The goal is a refractive index of 3.673 for MoS2 (P6_3/mmc), give or take 0.007. The question is what pressure gets there. We use PBE+D3(BJ) calculations in VASP to find out. Runs were possible at a fixed set of settings only. These were 0, 1.5, 3 and 4.5 GPa.

A first calculation at 0 GPa gives 3.569. A value that is too low at an end of the range leaves just one direction to go. So the search moves to 1.5 GPa. This run gives 3.629.

A linear estimate from the last two results points to about 2.6 GPa. We run the closest setting, 3 GPa, and get 3.677. That meets the target of 3.673, so the search is over.